Finding a chosen minimum direct gap among crystals that contain tantalum

The target is a minimum direct gap of 2.319 eV, within 0.100 eV. There are 13 crystals that contain tantalum to choose from. Candidates are calculated one by one, using vdW-DF-C09 in SIESTA.

For each candidate, the formation energy has already been calculated. The values are collected below.

```
candidate           formation energy (eV/atom)
Li2TaNbO6 (R3)                         −2.8895
TaNbO5 (Pm)                            −2.9165
Li2TaSbO6 (R3)                         −2.3257
TaNb2PO10 (Pm)                         −2.5387
Ca2TaBiO6 (P2_1/c)                     −2.7200
Li2TaNbO6 (R-3)                        −2.8779
Na2TaNbO6 (R3)                         −2.9045
Ta3VS10 (Pm)                           −0.7907
Ta3VO10 (Pm)                           −2.8782
TaSbO5 (Pm)                            −2.0122
Ta3NbN4O4 (Cm)                         −2.2307
TaNb2VO10 (Pm)                         −2.8041
Ba2TaAlO6 (Fm-3m)                      −3.5003
```

Among crystals that contain tantalum, a higher formation energy mostly goes with a smaller minimum direct gap. Earlier results show this. We use it to pick the next candidate.

Ba2TaAlO6 is calculated first. The result is 3.574 eV.

The result is above the target. A crystal with a higher formation energy is needed. Ca2TaBiO6 has a formation energy of −2.7200 eV/atom, and it gives 0.265 eV.

Use a straight line through the two latest results. It suggests a formation energy of about −3.2044 eV/atom. The nearest candidate left is TaNbO5, at −2.9165 eV/atom. It gives 2.275 eV.

The search ends here. This crystal is the one sought.